We determine at what biaxial strain in the (001) plane the density of HfTiGe2 (Amm2) comes to 9.053 g/cm³ within a tolerance of 0.008 g/cm³. The calculations are carried out with PBEsol in Quantum ESPRESSO 7.5. Runs are available at 0, +1, +2 and +3 % and at no other setting.

The search opens with a run at 0 %, which gives 9.121 g/cm³. As the current result is too high and stretching a crystal usually lowers its density, the search continues on the side this indicates, with +2 %. That run gives 8.998 g/cm³. A linear estimate based on the two latest runs puts the target near +1.1 %. Running at +1 %, the nearest available setting, we obtain 9.052 g/cm³. At +1 % the result of 9.052 g/cm³ satisfies the target of 9.053 g/cm³, and no further runs are needed. In total, three runs were made.